The question here is which of 8 crystals of space group Cmcm that contain oxygen has a band gap of 4.93 eV, within 0.20 eV. The band gap is calculated for one candidate at a time with AM05 in SIESTA 5.4.2.

The mean atomic mass of every candidate is already known and is listed in the table below.

```json
[
  {"candidate": "LiNb2O5", "mean atomic mass (u)": 34.09},
  {"candidate": "LiTa2O5", "mean atomic mass (u)": 56.10},
  {"candidate": "LiTaO3", "mean atomic mass (u)": 47.18},
  {"candidate": "MgTi2O5", "mean atomic mass (u)": 25.00},
  {"candidate": "SiO2", "mean atomic mass (u)": 20.03},
  {"candidate": "NaAuO2", "mean atomic mass (u)": 62.99},
  {"candidate": "Na2SeO4", "mean atomic mass (u)": 26.99},
  {"candidate": "Na2SO4", "mean atomic mass (u)": 20.29}
]
```

In earlier results for crystals of space group Cmcm that contain oxygen, crystals whose mean atomic mass is higher mostly have a band gap that is smaller, which serves as a guide for the selection.

1. Beginning with MgTi2O5, the workflow obtains a band gap of 2.83 eV.
2. With the last result too low, SiO2 is chosen next for its lower mean atomic mass of 20.03 u. Its calculation gives 6.24 eV.
3. A straight line through the last two results puts the target at a mean atomic mass of about 21.94 u. Of the remaining candidates, Na2SO4 comes closest with 20.29 u, and it gives 5.05 eV.

This crystal is therefore the one the search was looking for, and the search ends after three runs.